**Locating the strain along [010] under uniaxial stress that yields the required minimum direct gap in Ge2SiN4 (Pm)**

To find the strain along [010] under uniaxial stress giving Ge2SiN4 (Pm) a minimum direct gap of 3.094 eV (tolerance 0.004 eV), a series of LDA calculations was carried out in ABINIT. Runs can be carried out at -2, -1, 0, +1 and +2 %, and nowhere in between.

The first run, at 0 %, gives 3.166 eV. Too high, but with only one point the direction is unclear. A second run at +2 % gives 3.093 eV.

As this is within the tolerance around the target, the search ends. An interpolation between the runs puts the point of exactly 3.094 eV at roughly +1.97 %.